Among 12 single layers, we look for one with an effective electron mass of 0.49 mₑ, to within 0.03 mₑ. Candidates are calculated one after another with PBEsol in GPAW.

Before the search, the band gap of each candidate is known from previous calculations, as listed below.

| candidate | band gap (eV) |
|---|---|
| ZrSn3S8 | 0.676 |
| WMo3Se2S6 | 1.670 |
| Mo2Te2SeS | 1.282 |
| In2SbCl | 0.965 |
| Pb3ICl5 | 2.798 |
| InCl3 | 3.981 |
| SrO | 2.130 |
| AgBiSb2Se6 | 0.503 |
| Ge4TeSeS2 | 0.920 |
| B6Se2C3S | 0.842 |
| InI3 | 1.837 |
| In2Sb2Te2SeS3 | 0.911 |

Earlier results for single layers show that those with a larger band gap mostly have a larger effective electron mass. This guides the choice of the next candidate. Starting with InI3, the effective electron mass comes out as 1.08 mₑ. Above the target: the next choice is AgBiSb2Se6, with a smaller band gap of 0.503 eV, giving 0.10 mₑ. The linear estimate from the last two results places the target near a band gap of 1.034 eV. The closest candidate left is In2SbCl (0.965 eV), which yields 0.27 mₑ. Linear estimate for the band gap: about 1.563 eV. The nearest remaining candidate, WMo3Se2S6 at 1.670 eV, gives 0.50 mₑ. That meets the tolerance. The search ends here after four runs.